# The shear strain between [100] and [010] at which Y3Sc2InN6 (Pm) attains a chosen band gap

For Y3Sc2InN6 (Pm), we searched for the shear strain between [100] and [010] that brings the band gap to 0.482 eV, allowing a deviation of 0.004 eV, using PBEsol as implemented in VASP. Runs are available at 0, +1.8, +3.6 and +5.4 % and at no other settings.

Beginning at 0 %, we find 0.498 eV. Because the first run was already at a limit of the range and came out too high, the remaining choices all fall on one side. +1.8 % was next in line and produced 0.480 eV. This is close enough to 0.482 eV to satisfy the tolerance, and the search stops at this point. If we interpolate between the calculated points, a value of exactly 0.482 eV corresponds to about +1.60 %.